To find which of 8 crystals that contain arsenic has a density of 4.507 g/cm³ within 0.050 g/cm³, I calculated the candidates one by one using tblite 0.8.0 at the GFN1-xTB level. Below, each candidate is listed with its mean atomic mass, which is already known.

| candidate | structure | mean atomic mass (u) |
|---|---|---|
| In5AsP3N | Cc | 75.6 |
| Al3Ga2InAs5P | Cm | 61.7 |
| Ga3In4AsP6 | R3m | 66.4 |
| Al8As5P3 | R3m | 42.7 |
| Al4GaBiAs4 | R3m | 68.6 |
| In7AsP6 | Cm | 76.0 |
| AlGa5As4P2 | R3 | 61.4 |
| Al5As4P | I-4 | 46.6 |

In earlier results for crystals that contain arsenic, those with a higher mean atomic mass mostly had a higher density. I relied on this when choosing the next candidate. I began with Al8As5P3, which gave 3.296 g/cm³. As the result was below the target, the next candidate needed a higher mean atomic mass. Ga3In4AsP6, with 66.4 u, gave 4.495 g/cm³. The calculation for Ga3In4AsP6 gave 4.495 g/cm³, which meets the target of 4.507 g/cm³.